Control of density in Al2Au (antifluorite) by biaxial strain in the (001) plane

For Al2Au (antifluorite), the biaxial strain in the (001) plane is sought at which the density equals 7.706 g/cm³ to within 0.008 g/cm³. Each run uses PBEsol in the unnamed plane-wave code. The available settings are limited to -1, 0, +1 and +2 %.

A first calculation at -1 % gives 7.755 g/cm³. Given that stretching a crystal usually lowers its density and that the present value is too high, the next run uses +1 %. Its result is 7.649 g/cm³.

The last two runs, joined by a straight line, point to about -0.1 %. At 0 %, the nearest available setting, the result is 7.704 g/cm³. The target value 7.706 g/cm³ is reached within the tolerance, which ends the search.